# Choosing the pressure that gives Mg5PbSe3S3 (Cm) its target lattice parameter c

The lattice parameter c of Mg5PbSe3S3 (Cm) is to be brought to 10.052 Å, within 0.020 Å, by choosing the pressure. Each run is a SevenNet-0 calculation in SevenNet. Calculations can only be run at the following settings: 0, 2, 4 and 8 GPa.

At 4 GPa the result is 9.930 Å. The value so far is too low. Since pressure usually shortens the lattice parameters, the next setting to try is 0 GPa, which gives 10.202 Å. A straight line through the last two runs reaches the target at about 2.2 GPa. The nearest available setting is 2 GPa, which gives 10.058 Å. This is within the tolerance of the target, so the search ends here.